Which pressure gives GaBPN (P3m1) a Fermi velocity of 11.955 ×10⁵ m/s within 0.020 ×10⁵ m/s? Calculations with LDA in GPAW answer this. The crystal structures had been relaxed with r2SCAN+rVV10 before these calculations. No settings other than 0, 2, 4 and 6 GPa can be run.

A first calculation at 0 GPa returns 11.647 ×10⁵ m/s. At the end of the range, the first run fell short of the target. That leaves the settings on one side only. With 4 GPa, the result is 11.859 ×10⁵ m/s. By a linear estimate, the target lies at about 5.8 GPa. The next run uses 6 GPa, the nearest available, and gives 11.962 ×10⁵ m/s. That matches the target of 11.955 ×10⁵ m/s within the tolerance, and the search stops here.